### Choosing the strain along [0001] under uniaxial stress that gives Al5BPN5 (P3m1) a target minimum direct gap

At which strain along [0001] under uniaxial stress does Al5BPN5 (P3m1) reach a minimum direct gap of 2.237 eV, within 0.020 eV? This is answered with HSE06@PBE calculations in GPAW. The crystal structures had been relaxed beforehand with a different method, LDA. Only the settings 0, +0.8, +1.6 and +2.4 % are available for calculation.

The first run, at 0 %, gives 2.456 eV.

At the starting setting, which lies at one end of the range, the value came out too high. All remaining candidates lie on one side of this setting. Of these, +0.8 % was run next. Its result is 2.355 eV.

A linear estimate gives about +1.73 %. The nearest setting that can be used is +1.6 %. It gives 2.249 eV.

This result matches the target of 2.237 eV within the tolerance. The search ends here, after three runs.